Search over biaxial strain in the (0001) plane for Cd2AsCl (P3m1). Goal: density = 4.39 g/cm³ within 0.01 g/cm³. Runs: PBE, CP2K. Runs are available only at -2.4, -1.2, 0, +1.2 and +2.4 %.

First run at 0 % gives 4.42 g/cm³. +1.2 % was chosen next because stretching a crystal usually lowers its density and the value so far is too high. It gives 4.37 g/cm³. Search ends without a match. The target, 4.39 g/cm³, falls between the results for the adjacent settings 0 % and +1.2 %, and both miss the tolerance. +1.2 % comes closest with 4.37 g/cm³. A straight line between them crosses the target near +0.7 %.